## A search over the pressure for a wanted volume per atom of HfN (rock salt)

Target: a volume per atom of 11.167 Å³ for HfN (rock salt), within 0.010 Å³, reached by adjusting the pressure. Method: PBEsol, in SIESTA. The possible settings for a run are limited to 0, 1.5, 3 and 6 GPa, so the answer has to be found among these values.

At 0 GPa, the starting point, the calculation gives 11.389 Å³.

The value so far is too high. Since pressure lowers the volume per atom, the next run moves to 1.5 GPa, which gives 11.334 Å³.

From the last two results a linear estimate of 6.1 GPa follows. The nearest available setting to this is 6 GPa, which gives 11.165 Å³.

The deviation from the target is now within the tolerance. The search therefore ends after three runs.